The task is to find, among 11 crystals that contain phosphorus, a crystal whose shear modulus is 14.75 GPa. A deviation of 1.00 GPa is allowed. The calculations use MACE-MPA-0+D3(BJ) in MACE, one crystal after another.

The table lists the volume per atom for each candidate. These values come from earlier calculations.

| candidate | volume per atom (Å³) |
|---|---|
| Al4As3PO16 (I-4) | 16.2 |
| Ga5AsP4 (Cm) | 20.7 |
| In5As3P2 (R3m) | 27.6 |
| Zn3In3As2PTe3 (Cm) | 28.0 |
| P8Se11O (P1) | 24.6 |
| Al2GaP3 (Imm2) | 20.2 |
| Al4SbAsP2 (P-42m) | 22.6 |
| Li2TaPO6 (R-3) | 9.0 |
| In2AsP (Ama2) | 27.2 |
| BiPTe2 (P3m1) | 28.2 |
| AlP (zinc blende) | 20.1 |

To choose, we look at earlier results for crystals that contain phosphorus. There, a lower shear modulus mostly goes with a larger volume per atom. We start with Li2TaPO6. The result is 121.42 GPa. Too high. We move to a larger volume per atom and choose BiPTe2 (28.2 Å³). This gives 14.26 GPa. This is the crystal sought. We found it after two runs.